### MgS (rock salt): which biaxial strain in the (001) plane gave the minimum direct gap we were after

We wanted to find the biaxial strain in the (001) plane at which MgS (rock salt) had a minimum direct gap of 5.36 eV, give or take 0.02 eV. For that we ran G0W0@PBEsol in VASP. All the crystal structures had been relaxed beforehand with PBEsol, and those were the structures the calculations used. Only the settings -2, -1, 0, +1 and +2 % are admissible for the calculations.

At 0 %, the starting point, the calculation gave 5.19 eV. Since the result was too low and one run said nothing about the direction, the next run went at −2 %. It came out at 5.36 eV. So we had hit the target within the tolerance and stopped.